For BaSrZr2O6 (Imm2), the aim is a volume per atom of 14.346 Å³, within 0.060 Å³. The question is what pressure gets there, and PET-OMat-S calculations in UPET answer it. The search is confined to 0, 4, 8 and 16 GPa, as these are the only settings at which runs can be made.

The search opens at 0 GPa, with a result of 14.700 Å³. It is well established that pressure lowers the volume per atom. Given that the current value is too high, 8 GPa is the natural next choice, and it yields 13.989 Å³.

Going by a straight line through the last two runs, the target should be near 4.0 GPa. The nearest setting, 4 GPa, produces 14.322 Å³. That is within the tolerance, so the search ends after three runs.